## Target bulk modulus: a search among crystals of space group R3m

This workflow searches 12 crystals of space group R3m for a bulk modulus of 119.56 GPa, accepting results within 4.00 GPa. Each candidate is calculated in turn with MACE-MPA-0+D3(BJ) in MACE.

The mean nearest-neighbour distance of each candidate is known from earlier calculations and is listed below.

```
candidate     mean nearest-neighbour distance (Å)
Hf2BrN2Cl                                    2.35
BeSnAs2                                      2.37
BiAsTe2S                                     2.88
Mg2PbI6                                      3.03
MgZn2CdO4                                    2.00
Al2TeSe                                      2.54
In5SbAs2P2                                   2.61
MnCdSe2                                      2.56
Al4GaSb4P                                    2.56
MnZnPCl                                      2.36
MgScGaO4                                     1.98
Zn2Be3Cd2Te7                                 2.54
```

The search draws on a trend seen in earlier results for crystals of space group R3m, where a larger mean nearest-neighbour distance mostly comes with a lower bulk modulus.

For the first candidate, Al2TeSe, the result is 29.56 GPa. The result lies below the target. We therefore move to a smaller mean nearest-neighbour distance and try MgScGaO4 (1.98 Å), which gives 160.96 GPa. Since the value is too high, Hf2BrN2Cl is tried next because of its larger mean nearest-neighbour distance of 2.35 Å. Its result is 53.31 GPa. A linear estimate from the last two results suggests a mean nearest-neighbour distance of roughly 2.12 Å. The nearest remaining candidate is MgZn2CdO4, at 2.00 Å, which yields 116.95 GPa. With this result inside the tolerance, the crystal sought has been found.